We want a crystal among 11 crystals that contain copper whose maximum zone-centre phonon frequency without LO shift is 250.16 cm⁻¹ to within 3.00 cm⁻¹. Each candidate is calculated separately with MEAM in LAMMPS 22 Jul 2025. The volume per atom of every candidate is known from earlier calculations and listed below.

| candidate | structure | volume per atom (Å³) |
|---|---|---|
| Co2Cu | I4/mcm | 12.6 |
| CoCu | Amm2 | 11.5 |
| CoCu2 | C2/m | 11.7 |
| Co7Cu | C2/m | 11.2 |
| Ni2Cu5 | C2/m | 11.5 |
| CuPt3 | Pmmm | 14.4 |
| CoCu3 | C2/c | 11.8 |
| CoCu | P4/nmm | 11.6 |
| Co2Cu | CdI2 type | 11.4 |
| CoCu2 | P-3m1 | 11.7 |
| ZrCu | CsCl type | 17.3 |

In earlier results on crystals that contain copper, the maximum zone-centre phonon frequency without LO shift was mostly lower for those with a larger volume per atom. This trend guides the choice.

1. We begin with CoCu (Amm2). Its maximum zone-centre phonon frequency without LO shift comes out as 254.99 cm⁻¹.
2. The value is too high. Moving to a larger volume per atom, we take CoCu2 (C2/m), whose volume per atom is 11.7 Å³, and obtain 234.14 cm⁻¹.
3. The value is too low. Moving to a smaller volume per atom, we take CoCu (P4/nmm), whose volume per atom is 11.6 Å³, and obtain 249.55 cm⁻¹.

This is the crystal the search was looking for. It took three runs.